At what share of O replaced by S does ZrHfO4 (Cmmm) attain a volume per atom of 17.2 Å³, to within 0.5 Å³? Calculations with PBE in GPAW are used to answer this. Calculations are available only at the following settings: 0, 25, 50, 75 and 100 %.

The first run, at 75 %, gives 19.8 Å³.
The value is too high. Since one run alone does not indicate the direction, a further calculation is performed at 50 %. It yields 17.2 Å³.
This value satisfies the tolerance, and the search therefore ends.